**A target ionisation energy among films with (11-20) faces**

The search looks among 14 films with (11-20) faces for one with an ionisation energy of 5.458 eV, within 0.080 eV. Each candidate is calculated in turn with HSE06 in the unnamed plane-wave code. The geometries come from an earlier relaxation with PBEsol. For each candidate, the band gap was calculated earlier. These values appear below.

<table>
<tr><th>candidate</th><th>crystal structure</th><th>film</th><th>band gap (eV)</th></tr>
<tr><td>Hg5Ge3Pb2S5(11-20)</td><td>–</td><td>9 Å, Pb at the surface</td><td>0.89</td></tr>
<tr><td>MgZnCdP2(11-20)</td><td>–</td><td>8 Å, Cd at the surface</td><td>1.01</td></tr>
<tr><td>GaIn3AsN3(11-20)</td><td>P3m1</td><td>3.6 Å</td><td>2.24</td></tr>
<tr><td>Zr2AuIrSn2(11-20)</td><td>R3m</td><td>9.0 Å</td><td>0.16</td></tr>
<tr><td>AlInSbAs(11-20)</td><td>P3m1</td><td>13.0 Å</td><td>1.44</td></tr>
<tr><td>GaAgBrN(11-20)</td><td>R3m</td><td>5.0 Å</td><td>1.69</td></tr>
<tr><td>SrCdSnH2(11-20)</td><td>P3m1</td><td>7.1 Å</td><td>1.08</td></tr>
<tr><td>B2PN(11-20)</td><td>P3m1</td><td>7.2 Å</td><td>1.83</td></tr>
<tr><td>ZnHgSeS(11-20)</td><td>R3m</td><td>16.3 Å</td><td>1.73</td></tr>
<tr><td>La2MgHfSeO5(11-20)</td><td>–</td><td>11 Å, Se at the surface</td><td>3.76</td></tr>
<tr><td>In2AsP(11-20)</td><td>R3m</td><td>10.6 Å</td><td>1.53</td></tr>
<tr><td>GaIn2As3(11-20)</td><td>P3m1</td><td>8.4 Å</td><td>1.64</td></tr>
<tr><td>MgZn2P2(11-20)</td><td>–</td><td>8 Å, Zn at the surface</td><td>1.66</td></tr>
<tr><td>Al2GaSb3(11-20)</td><td>P3m1</td><td>4.3 Å</td><td>1.88</td></tr>
</table>

For films with (11-20) faces, earlier results link a larger band gap with a higher ionisation energy in most cases. The choice of the next candidate followed this rule. The search starts with Hg5Ge3Pb2S5(11-20). The result is 4.271 eV. The result is below the target. So the next candidate has a larger band gap: Al2GaSb3(11-20), at 1.88 eV. It gives 5.412 eV. The search ends with Al2GaSb3(11-20). Its value of 5.412 eV meets the target.